# Finding the biaxial strain in the (0001) plane that gives ScGaO3 (R32) a target minimum direct gap

Which biaxial strain in the (0001) plane brings the minimum direct gap of ScGaO3 (R32) to 3.5 eV, within 0.1 eV? The answer is sought with PBE in CP2K. Calculations are available only at the following settings: -1, 0, +1 and +2 %.

Starting at 0 %, the run gives 3.7 eV.

Since the result is too high and one run cannot tell the direction, a second run follows at +2 %. It gives 3.2 eV.

Drawing a straight line through the last two results puts the target near +0.8 %. At the nearest setting, +1 %, the result is 3.5 eV.

Here the result meets the tolerance, and the search ends.